# Finding the strain along [100] under uniaxial stress at which Co2SiGe (P2_1) reaches a set density

The task is to find the strain along [100] under uniaxial stress at which Co2SiGe (P2_1) has a density of 8.038 g/cm³, to within 0.005 g/cm³. I use r2SCAN in VASP for the runs. Only the following settings can be used for a run: -1.5, -0.75, 0, +0.75 and +1.5 %.

I start at +1.5 %, which gives 8.017 g/cm³.

So far the result has been too low. Stretching a crystal usually lowers its density, which is why I chose 0 % for the next run. The result was 8.065 g/cm³.

A linear estimate from the last two runs puts the target near +0.84 %, so I run at +0.75 %, the closest setting available. It gives 8.041 g/cm³.

With that, the target is met and no further runs are needed.